For CrTe (NiAs type), the strain along [11-20] under uniaxial stress is to be found at which the volume per atom equals 23.39 Å³ to within 0.01 Å³. The question is answered by calculations with MACE-MPA-0, using MACE. No settings other than -1, 0, +1 and +2 % were considered in the calculations.

At +2 %, the first run yields 23.45 Å³. The next run used 0 %, which gave 23.33 Å³. This setting was chosen on the side indicated by physics, since stretching a crystal usually gives it more volume and the preceding value was too high.

A straight line through the last two runs reaches the target at about +1.0 %. The nearest available setting is +1 %, which gives 23.39 Å³. This value lies within the tolerance, so the search was concluded after three runs.